**Adjusting share of Ti replaced by Hf to reach a set mean nearest-neighbour distance for Ba2SrTi3O9 (Cmmm)**

The aim is to find the share of Ti replaced by Hf at which the mean nearest-neighbour distance of Ba2SrTi3O9 (Cmmm) comes to 2.171 Å, within 0.005 Å, using r2SCAN calculations in VASP. The accessible settings are limited to 0, 33.3, 66.7 and 100 %, and no intermediate values can be run.

A first run at 0 % yields 2.142 Å. Because the opening run used the extreme setting and fell short of the target, the remaining options all lie on one side of it. Next in line is 33.3 %, with a result of 2.148 Å.

The last step went the right way but not far enough, so the next run is at 66.7 %, further on. It gives 2.173 Å. The search is complete, since this value is within the tolerance. By interpolation, the setting for exactly 2.171 Å is about 64.0 %.